The strain along [010] under uniaxial stress at which GaIn5P6 (Pm) reaches a set density

This section looks for the strain along [010] under uniaxial stress that gives GaIn5P6 (Pm) a density of 4.873 g/cm³, within 0.005 g/cm³. All runs use LDA in VASP 6.6.1. Calculations are available only at -4.5, -3, -1.5 and 0 %.

At 0 %, the first run gives 4.803 g/cm³. A result that is too low calls for a change of setting. The change is chosen because stretching a crystal usually lowers its density. −3 % is taken next. It yields 4.872 g/cm³. The tolerance is met. The search took two runs in total.